Screening crystals of space group I-4m2 by formation energy

Question: which of 10 crystals of space group I-4m2 reaches a formation energy of -2.38 eV/atom, within 0.06 eV/atom? I answer it one calculation at a time, with PBE in VASP 6.6.1. Each candidate's mean nearest-neighbour distance, taken from earlier calculations, is shown below.

```
candidate   mean nearest-neighbour distance (Å)
Mg2CdO3                                   2.035
Li2TiPbO4                                 2.088
Ga2InAsN2                                 2.151
Y2ScInN4                                  2.333
YCoIrSi2                                  2.496
Li2InFeSe4                                2.611
HfPtRuSi2                                 2.476
Zn5TeSe2S2                                2.453
RbCd2AsS                                  2.702
NbCrO4                                    1.991
```

For crystals of space group I-4m2, I know from earlier results that the formation energy is mostly higher when the mean nearest-neighbour distance is larger. I pick candidates accordingly.

I begin with RbCd2AsS and get a formation energy of -0.48 eV/atom. That is above the target. Next is Li2TiPbO4, with a smaller mean nearest-neighbour distance of 2.088 Å. Result: -2.00 eV/atom. The result is above the target, so the next pick has a smaller mean nearest-neighbour distance. That is NbCrO4, with 1.991 Å, and it gives -2.36 eV/atom. That is the crystal sought. I needed three runs to find it.